# Searching crystals that contain cadmium for a target mean nearest-neighbour distance

The aim is to find, among 13 crystals that contain cadmium, a crystal whose mean nearest-neighbour distance comes to 2.02 Å within 0.03 Å. The mean nearest-neighbour distance of one candidate at a time is calculated with WC in SIESTA.

Before any calculation of the target property, the mean atomic mass of every candidate was already available, as listed below.

```json
[
  {"candidate": "Ta2Cd2O7", "structure": "Fd-3m", "mean atomic mass (u)": 63.5},
  {"candidate": "Cd2Ag3BiO6", "structure": "C2/m", "mean atomic mass (u)": 71.1},
  {"candidate": "ZnCdTeSe", "structure": "R3m", "mean atomic mass (u)": 96.1},
  {"candidate": "Zn3CdSe4", "structure": "P-43m", "mean atomic mass (u)": 78.1},
  {"candidate": "Be3Cd3Se5S", "structure": "P3m1", "mean atomic mass (u)": 65.9},
  {"candidate": "CdHgTeSe", "structure": "R3m", "mean atomic mass (u)": 129.9},
  {"candidate": "MgZn2CdTe4", "structure": "P3m1", "mean atomic mass (u)": 97.2},
  {"candidate": "Zn4CdCoO6", "structure": "R3", "mean atomic mass (u)": 44.1},
  {"candidate": "Cd2Sn2TeS3", "structure": "Pmmm", "mean atomic mass (u)": 85.8},
  {"candidate": "MgZn2CdS4", "structure": "P3m1", "mean atomic mass (u)": 49.5},
  {"candidate": "MgZnCd2O4", "structure": "P-4m2", "mean atomic mass (u)": 47.3},
  {"candidate": "Cd2AsCl", "structure": "R3m", "mean atomic mass (u)": 83.8},
  {"candidate": "MgCdC2O6", "structure": "R-3", "mean atomic mass (u)": 25.7}
]
```

In earlier results for crystals that contain cadmium, a larger mean nearest-neighbour distance mostly appears together with a higher mean atomic mass, and the search used this relation to decide which candidates to calculate. A first calculation, for MgZn2CdTe4, returns 2.70 Å. Being above the target, this calls for a lower mean atomic mass. The next candidate is therefore MgZnCd2O4, whose mean atomic mass of 47.3 u leads to 2.04 Å. That result matches the target of 2.02 Å, so this crystal is the one that was sought.